For ScAl3Ga4N8 (Pm), we look for the strain along [100] under uniaxial stress that brings the volume per atom to 11.35 Å³, within 0.01 Å³. Each setting is calculated with r2SCAN, using VASP. Only the following settings can be run: -3, -2, -1 and 0 %.

We start at 0 % and obtain 11.41 Å³. So far the result is too high. From physics we know that stretching a crystal usually gives it more volume. Following that, the next run is at -2 %, which gives 11.30 Å³. A linear estimate through the two latest runs points to about -1.1 %. Taking the nearest setting, -1 %, we obtain 11.35 Å³. That is close enough to the target 11.35 Å³, and the search ends after three runs.